The question is which of 13 films that contain antimony has an ionisation energy of 9.7 eV, within 0.1 eV. The ionisation energy is calculated with PBEsol in Quantum ESPRESSO, one candidate at a time.

Values of the band gap, known from earlier calculations, are given for each candidate in the table below.

```
candidate           crystal structure    film  band gap (eV)
IrSbTe(100)                    Pca2_1   6.4 Å          0.430
Ga5SbAs2P2(100)                 I-4m2   4.0 Å          0.750
CaSb2O6(11-20)                  P-31m   7.9 Å          1.730
AlIn2Sb2P(010)                     Cm   8.8 Å          0.964
AlIn4Sb3As2(010)                   Cm   4.5 Å          1.298
Al2In3Sb4As(11-20)                R3m   8.9 Å          0.783
GaInSbAs(11-20)                  P3m1   8.6 Å          1.049
Sb3N5(001)                       Cmcm  15.6 Å          0.253
Al3GaSb4(11-20)                   R3m  10.9 Å          0.429
KSbF6(001)                      Fm-3m   9.0 Å          5.430
BaTaSbO6(11-20)                  P312   8.1 Å          2.418
Rb3Sb(0001)                  P6_3/mmc   5.6 Å          0.351
Al3GaSb3P(010)                     Cm   8.5 Å          0.735
```

Within films that contain antimony, those with a larger band gap have mostly shown a higher ionisation energy in earlier results, and the selection follows this rule. The first candidate is Al3GaSb4(11-20), with an ionisation energy of 4.8 eV. The value is too low, which points to a larger band gap. The next candidate, KSbF6(001) at 5.430 eV, gives 9.7 eV. This is the crystal sought, and the search ends.